The question here was which of the 11 crystals that contain gallium reaches an effective hole mass of 0.54 mₑ to within 0.02 mₑ. I used r2SCAN in VASP and calculated the candidates one after the other.

The following table shows the minimum direct gap of the candidates, as known from earlier calculations.

```
candidate   structure  minimum direct gap (eV)
GaBiTeS2         Imm2                    1.526
Ga5SbAs2P2       Imm2                    0.843
Y3Sc2GaN6        P3m1                    1.401
GaCuTe2         I-42d                    0.720
YGaN2            C2/m                    2.212
YSc2GaN4       I4/mmm                    0.912
GaIn3S6            R3                    1.128
Sc3Ga2InN6         C2                    2.172
GaIn3N4            Pc                    0.395
Al2GaSbP2        Imm2                    1.076
Ga3InN4           R3m                    0.910
```

Earlier results for crystals that contain gallium show that those with a larger minimum direct gap mostly have a larger effective hole mass. I used this to guide my choice.

The first candidate I calculated was YGaN2, and its effective hole mass came out as 0.59 mₑ. The value was too high. I therefore picked Sc3Ga2InN6, with a smaller minimum direct gap of 2.172 eV, and got 0.53 mₑ. This crystal matches the target of 0.54 mₑ within the tolerance, which ended my search.